At which share of Ni replaced by Pt does the lattice parameter a of Ta2Ni (I4/mcm) reach 6.30 Å, within 0.01 Å? Calculations with PBEsol in the unnamed code are used to find out. Results can be obtained at 0, 25, 50, 75 and 100 %, but not at intermediate settings.

Starting at 25 %, the calculation returns 6.22 Å. This is too low, and one run does not show which direction to take. A second run at 75 % gives 6.32 Å.

The results at 25 % and 75 % bracket the target, so the next run is at 50 %, between them. It yields 6.29 Å. The target was 6.30 Å. This result is within the tolerance, so no further run is needed. An interpolation between the runs places the exact value of 6.30 Å near 58.3 %.